### Screening crystals of space group R-3m for a target minimum direct gap

Which of 14 crystals of space group R-3m has a minimum direct gap of 1.76 eV, within 0.07 eV? We calculated the minimum direct gap with LDA in CP2K 2026.2, one candidate at a time. The structures entering these calculations had been optimized with PBEsol.

The mean atomic mass of each candidate is already known and is listed below.

| candidate | mean atomic mass (u) |
|---|---|
| K3Cu3As2 | 57.22 |
| K3Cu3P2 | 46.23 |
| Sc6InN7 | 34.47 |
| Sc3In2N5 | 43.45 |
| ZnSiN2 | 30.37 |
| ScInN2 | 46.95 |
| AgHF2 | 36.72 |
| Sc3GaN4 | 32.58 |
| InTlS2 | 95.83 |
| CoAgO2 | 49.70 |
| B | 10.81 |
| Na4HgP2 | 50.64 |
| AlAgO2 | 41.71 |
| K3Cu3Sb2 | 68.93 |

Among crystals of space group R-3m, a higher mean atomic mass has mostly been found together with a smaller minimum direct gap in earlier results, and the selection of candidates was guided accordingly.

The first candidate, K3Cu3P2, gives a minimum direct gap of 1.30 eV. With the value below the target, the search moved to Sc6InN7, a crystal with a lower mean atomic mass (34.47 u), which gives 1.04 eV. Contrary to the rule of thumb, the result for Sc6InN7 moved away from the target, indicating that the mean atomic mass is not the only factor. Since the result is too low, B, whose mean atomic mass is lower at 10.81 u, was calculated next, giving 1.75 eV. This crystal thus satisfies the target of 1.76 eV within the tolerance and is the one sought.